We searched for the strain along [0001] under uniaxial stress that brought the effective hole mass of ZrSiC2 (P6_3mc) to 0.775 mₑ, within 0.005 mₑ, using r2SCAN calculations in GPAW. Runs could be carried out only at -2.25, -1.5, -0.75 and 0 %.

The first run, at 0 %, gave 0.719 mₑ. The first result, obtained at the end of the available range, was too low. Only one direction was left to search, and -0.75 % was tried next. It gave 0.745 mₑ. From the last two runs, a linear estimate placed the target near -1.62 %. We used the closest available setting, -1.5 %, and obtained 0.773 mₑ. This met the requirement, and no further runs were made.